We seek the biaxial strain in the (0001) plane at which the minimum direct gap of MgGaInO4 (R3m) equals 2.17 eV to within 0.01 eV. The calculations use revTPSS as implemented in VASP. Runs are limited to -1.6, -0.8, 0, +0.8 and +1.6 %, and no intermediate settings are available.

We begin at 0 %, which gives 2.19 eV. As the result is too high and the direction of change is not yet known, a second calculation follows at +1.6 %. It yields 2.08 eV. Since the results at 0 % and +1.6 % bracket the target, we choose +0.8 %, which lies between the two, and obtain 2.13 eV. Between the neighbouring settings 0 % and +0.8 % the result passes the target of 2.17 eV, but neither of them falls within the tolerance. Of the two, 0 % comes closest, with 2.19 eV. Interpolating linearly, the target would be reached at about +0.27 %.